We have 9 point defects in crystals that contain lithium and want the one with a substitution energy of -1.12 eV, allowing 0.20 eV. The substitution energy is calculated with PBE in the unnamed plane-wave code for one candidate at a time.

For each candidate, the distance to the site's neighbours is known from earlier calculations, as shown in the table.

```
candidate   crystal structure                                                              defect  mean distance to neighbours (Å)
Li2ZrTeO6                  R3                                          Hg-doped, cell of 40 atoms                           2.1821
Li2MnCoP2               P-4m2                                          Zn-doped, cell of 48 atoms                           2.3934
LiCoO2                   R-3m  Pb-doped, +2% biaxial strain in the (0001) plane, cell of 52 atoms                           2.1814
Li2AuP               P6_3/mmc                                          Zn-doped, cell of 32 atoms                           2.7492
Li7Pb2                   Cmmm                                          Sb-doped, cell of 36 atoms                           3.1027
Li3N                   P6/mmm   C-doped, +1% biaxial strain in the (0001) plane, cell of 32 atoms                           2.1303
LiAgCl2                  C2/m                                          Na-doped, cell of 32 atoms                           2.8021
LiAuTe                   Fddd                                          Mg-doped, cell of 24 atoms                           2.7190
Li2Ga4PtRh               R-3m  In-doped, +2% biaxial strain in the (0001) plane, cell of 32 atoms                           2.9142
```

Among point defects in crystals that contain lithium, earlier results show the substitution energy mostly falling as the distance to the site's neighbours rises: a larger distance to the site's neighbours usually means a lower substitution energy. This guides the search.

For In-doped Li2Ga4PtRh, our first candidate, the calculation gives 0.34 eV. That is too high, so the next candidate should have a larger distance to the site's neighbours: Sb-doped Li7Pb2, with 3.1027 Å. It gives -1.07 eV. That is close enough to the target of -1.12 eV, so the search ends with this crystal after two runs.